We have 12 crystals of four elements. We want one whose longitudinal speed of sound is 5.0 km/s, give or take 0.1 km/s. Candidates are calculated one by one with Stillinger-Weber in LAMMPS 22 Jul 2025.

Earlier calculations give the volume per atom of each candidate. They are listed below.

```
candidate            volume per atom (Å³)
Hg8Te6SeS (Amm2)                   31.767
Zn3CdHgSe5 (Imm2)                  24.719
Cd5TeSe2S2 (Imm2)                  27.637
Zn4Cd4Te5S3 (P3m1)                 27.261
Zn5HgTe3Se3 (P3m1)                 26.215
Cd4HgTeSe4 (Cm)                    28.948
ZnCdTeSe (Pmm2)                    28.009
Zn4TeSe2S (Amm2)                   23.596
Cd6Te4SeS (P3)                     31.220
Hg4Te2SeS (Pm)                     29.924
Cd3Hg3Te4Se2 (P3m1)                31.674
Zn5Te2Se2S (R3m)                   24.583
```

Earlier work on crystals of four elements helps here. In those crystals, the longitudinal speed of sound mostly falls as the volume per atom rises. So we pick candidates accordingly. We begin with Cd4HgTeSe4. It gives 3.7 km/s. This is below the target. Next comes Zn4TeSe2S, whose volume per atom is smaller: 23.596 Å³. It gives 5.0 km/s. That matches 5.0 km/s. The search ends after two runs.